The pressure giving a change in volume per atom of -1.89 % ± 0.20 % for Co7Pd6Pt (P4/mmm) is sought. Runs are made with PBEsol in VASP. Calculations can be carried out at 4, 8, 12 and 16 GPa and at no other settings.

Run 1, at 8 GPa: -3.38 %. This is too low. The direction is not known from one run, so a second run is made at 16 GPa. It gives -6.20 %.

By a straight line through the two latest results, the target lies at about 3.8 GPa. The run at 4 GPa, nearest to it, gives -1.78 %. This is within the tolerance, and the search ends.